Among crystals that contain germanium, a crystal with the wanted band gap

The task is to find, among 14 crystals that contain germanium, a crystal with a band gap of 0.694 eV within 0.100 eV. We calculate one candidate after another with HSEsol, using VASP. We first relax all structures with HSE06 and then carry out the calculations on them. Each candidate comes with a known mean atomic mass, listed in the table below.

```
candidate                  mean atomic mass (u)
ZnBeGeSnP4 (I-4)                          48.70
NbCoGe (half-Heusler)                     74.82
GeSiO3 (cubic perovskite)                 29.74
Nb4Co4Si3Ge (P-43m)                       63.69
ZnBeGeSnP4 (Aem2)                         48.70
SiGeO4 (I-4)                              27.45
GeSnO3 (cubic perovskite)                 47.87
HfGeO3 (cubic perovskite)                 59.82
Si3GeC2 (Cmc2_1)                          30.15
Nb4Co4SiGe3 (P-43m)                       71.11
GeSn4Te5 (I4)                            118.55
ZnBeGeSnP4 (Ama2)                         48.70
GeC (P6_3mc)                              42.32
Nb2Co2SiGe (P-4m2)                        67.40
```

To choose the next candidate, I rely on earlier results for crystals that contain germanium: those with a higher mean atomic mass mostly have a smaller band gap.

We begin the search with GeSiO3. Its band gap comes out as 3.429 eV. To bring the result down, we look for a crystal with a higher mean atomic mass. Nb4Co4SiGe3, at 71.11 u, gives 1.647 eV. This is above the target, so we pick a crystal with a higher mean atomic mass next: NbCoGe, with a mean atomic mass of 74.82 u. It gives 1.648 eV. With NbCoGe, the result moves the wrong way, contrary to the rule of thumb. This shows that more than the mean atomic mass matters, so we keep searching. With the result above the target, we turn to a higher mean atomic mass. The candidate GeSn4Te5 has a mean atomic mass of 118.55 u and gives 0.685 eV. We reach the target with GeSn4Te5, which gives 0.685 eV, after four runs in total.